Using CHGNet 0.3.0 in the chgnet package, we vary the biaxial strain in the (001) plane for ZrHf3O8 (P-42m) until its volume per atom comes to 11.66 Å³, within 0.02 Å³. The set of possible settings is limited to 0, +0.8, +1.6 and +2.4 %.

The search begins with a run at +0.8 %, which gives 11.54 Å³. Our value is too low. It is known that stretching a crystal usually gives it more volume. Following that, we try +1.6 % and obtain 11.65 Å³. That is within the tolerance, which ends the search after two runs.